# Search over share of Sb replaced by As for a target lattice parameter a in GaIn4Sb5 (Imm2)

We look for the share of Sb replaced by As that gives GaIn4Sb5 (Imm2) a lattice parameter a of 4.3351 Å, to within 0.0200 Å, using PBEsol in VASP. The setup allows runs at 0, 40, 60, 80 and 100 % and at no other settings.

We start at 0 % and get 4.5665 Å. Since the first run already uses an extreme setting and its value is too high, the search can only move one way. 40 % is next and gives 4.4424 Å.

A straight line through the last two runs reaches the target at about 75 %. The nearest available setting is 80 %, and it gives 4.3219 Å. That lies close enough to 4.3351 Å, and the search ends after three runs.